The goal is a minimum direct gap of 1.048 eV, within 0.100 eV, among 14 crystals of three elements. We calculate candidates one by one with revPBE in Quantum ESPRESSO 7.5. We take the structures from an earlier relaxation with PBEsol. For each candidate we already know the mean atomic mass, as listed below.

| candidate | structure | mean atomic mass (u) |
|---|---|---|
| Zr3HfO8 | Amm2 | 48 |
| NbAgS3 | R3c | 59 |
| LiNbS3 | R3c | 39 |
| W2MoO9 | P-3m1 | 51 |
| Zr3HfO8 | Pmm2 | 48 |
| GaInO3 | R32 | 47 |
| Ge2SiN4 | Cc | 33 |
| HfSiC2 | P3m1 | 58 |
| B2PN | R3m | 17 |
| Pb6TeSe5 | P-6m2 | 147 |
| Mg3ZnO4 | Pm-3m | 25 |
| Zn2PI | R3m | 72 |
| Mg3ZnO4 | R-3m | 25 |
| MgTiO3 | R-3 | 24 |

The choice of candidates follows earlier results for crystals of three elements, in which those with a higher mean atomic mass mostly show a smaller minimum direct gap.

We begin with B2PN and obtain a minimum direct gap of 1.429 eV.

The result is too high. Next comes Mg3ZnO4 (Pm-3m), whose mean atomic mass is higher at 25 u, and it yields 3.595 eV.

The result for Mg3ZnO4 (Pm-3m) moves away from the target, against the rule of thumb, so the mean atomic mass does not decide everything. We need a lower result, so we take Zn2PI, with a higher mean atomic mass of 72 u. The calculation gives 1.006 eV.

That hits the target: Zn2PI gives 1.006 eV, and the search ends after three runs.